Searching among crystals that contain yttrium for a crystal with a set band gap

Among 14 crystals that contain yttrium, I look for one whose band gap is 2.8 eV within 0.2 eV. Each candidate gets its own PBEsol calculation in GPAW. The geometries come from a prior relaxation carried out with r2SCAN. For every candidate, the mean atomic mass is known in advance and given below.

```
candidate	structure	mean atomic mass (u)
Li2YSbTe4	P2/m	92
YSc2N3	P4/mmm	37
YGa3Te4	I422	101
YSc2As3	P4/mmm	67
NaYO2	R-3m	36
YSc2In2N5	Cmcm	48
YNbSi2O8	I-4m2	30
YGaO3	R3c	41
YTi2AgO6	I-42m	39
YNb5VSn6	Cmm2	101
LuYTa2O8	C2	63
YGaO3	P6_3/mmc	41
Y2Mg3As4	P-43m	61
YSc2In2N5	I4mm	48
```

For crystals that contain yttrium, earlier results link a higher mean atomic mass to a lower value of band gap in most cases. I pick candidates with this in mind.

My first run is for YSc2As3, and the result is 0.0 eV. Below the target. A crystal with a lower mean atomic mass comes next, YNbSi2O8 with 30 u, giving 2.7 eV. The result lies within the tolerance, so this crystal is the one sought.